Screening crystals that contain hafnium for a chosen formation energy

Among 11 crystals that contain hafnium, we look for one whose formation energy equals -2.7603 eV/atom to within 0.1000 eV/atom. The formation energy is calculated with r2SCAN in VASP 6.6.1, one candidate after another.

For each candidate the mean atomic mass is already known, as the following table shows.

```
candidate	mean atomic mass (u)
NaLaHf2O6 (Fm-3m)	61.49
Hf3C2 (P6_3/mmc)	111.90
BaCaHf2O6 (Pmm2)	63.04
HfSnS4 (P-4m2)	70.91
Hf3VO8 (P-4m2)	59.53
HfTaNb2N4 (P3m1)	75.16
ZrHfSn2O8 (P2)	52.93
BaHfGa2O6 (P4/mmm)	55.13
MgHfTiPbO6 (F-43m)	55.39
ZrHfMo2N4 (Pmm2)	64.71
HfWN2 (P-6)	97.59
```

Since earlier results for crystals that contain hafnium mostly pair a higher mean atomic mass with a higher formation energy, we can use the mean atomic mass to steer the search among these candidates.

Our first choice is HfSnS4, for which we obtain -1.1353 eV/atom. As the last result is too high, we pick ZrHfSn2O8, whose mean atomic mass of 52.93 u is lower, and find -2.8419 eV/atom. The result lies close enough to the target of -2.7603 eV/atom, and this crystal is therefore the one sought.